This search determines the biaxial strain in the (110) plane that brings the density of HfSiO4 (I4_1/amd) to 6.88 g/cm³ (tolerance 0.01 g/cm³). Each run is an HSE06 calculation in the unnamed code. Runs are available only at -2, -1, 0, +1 and +2 %.

The first run, at 0 %, gives 6.94 g/cm³. The last result is too high. Given that stretching a crystal usually lowers its density, the search continues with +1 %. The result there is 6.88 g/cm³. The value falls inside the tolerance, and the search ends here.